Search over pressure for the wanted minimum direct gap of Li2Nb4O11 (C2/m)

This part of the work searches over pressure for Li2Nb4O11 (C2/m) until its minimum direct gap matches 2.46 eV to within 0.01 eV, using rev-vdW-DF2 calculations in CP2K. Before these calculations, we relaxed all structures with PBE+D3(BJ). The available settings are 0, 3, 6, 9 and 12 GPa, and nothing in between can be run.

We started at 0 GPa and got 2.63 eV. A value that is too high from the very end of the range narrows things down to one side. Our next run therefore used 3 GPa, and it returned 2.59 eV.

From the last two points, a straight line hits the target at roughly 12.7 GPa. The closest setting on offer is 12 GPa, with a result of 2.46 eV. That result falls inside the tolerance, which completes the search.